### Search over biaxial strain in the (001) plane for a target in-plane stress in Ni3Cu3Sn2 (Pm)

At which biaxial strain in the (001) plane does the in-plane stress of Ni3Cu3Sn2 (Pm) come to 5.49 GPa, within 0.50 GPa? Calculations with PBE in GPAW 26.7.0 are used to answer this. Runs are possible at -3, -1.5, +1.5 and +3 % only, so the answer has to be one of these settings.

Starting at -3 %, the calculation gives -5.25 GPa.
With the value too low, the choice of the next setting follows from the fact that more stretching needs more tensile stress. It is +1.5 %, with a result of 2.84 GPa.
A straight line through the last two runs reaches the target at about +3.0 %. The nearest available setting is +3 %, which gives 5.54 GPa.
That result lies close enough to 5.49 GPa, so no further run is needed.